Search among crystals of four elements for a wanted net spin moment per atom

Calculations with BLYP in VASP were run one candidate at a time to find which of 13 crystals of four elements had a net spin moment per atom of 0.339 μB, within 0.040 μB. The calculations started from crystal structures that had been relaxed with PBEsol. The density of states near the Fermi level of each candidate was already known from earlier calculations and is listed below.

\begin{tabular}{lr}
\hline
candidate & DOS within 0.2 eV of the Fermi level (states/eV per atom) \\
\hline
CaFeSO (P6\_3mc) & 0.694 \\
KYCrO3 (Imm2) & 0.407 \\
MnFeNi5Ru (Pmm2) & 1.077 \\
MnFeCoPt (Pmmm) & 1.510 \\
FeCoAuPd (Pmmm) & 0.872 \\
MnFeCoNi5 (Pmm2) & 0.777 \\
HfTiCrN3 (Imm2) & 0.369 \\
FeCoPtRh (Pmmm) & 1.171 \\
MnFeCo5Pt (Pmmm) & 1.475 \\
SrCaRu2O6 (I-42m) & 0.533 \\
MnFeNi3Pd3 (Pmmm) & 0.681 \\
FeCoNiPd (Pmmm) & 0.681 \\
MnFeNi5Pt (Pmm2) & 0.803 \\
\hline
\end{tabular}

Earlier results for crystals of four elements showed that those with a higher density of states near the Fermi level mostly had a larger net spin moment per atom, and this guided the choice of candidates.

The calculation for the first candidate, MnFeCoNi5, gave 1.277 μB.

The result was above the target, and we moved to a lower density of states near the Fermi level with HfTiCrN3 (0.369 states/eV per atom), which gave 0.314 μB.

This crystal met the requirement, and no further candidates were checked.